At which biaxial strain in the (001) plane does the mean nearest-neighbour distance of Si3Ge4Sn (Amm2) reach 2.4571 Å, within 0.0004 Å? This is answered with CHGNet 0.3.0 calculations in the chgnet package. The calculations are limited to -3, -2, -1 and 0 %, and no other settings are possible.

Starting at 0 %, the value comes out as 2.4634 Å.

So far the result is too high. From physics we know that stretching a crystal usually moves its atoms apart. Following that, the next run is at -1 %, which gives 2.4572 Å. This is within the tolerance, so the search stops here.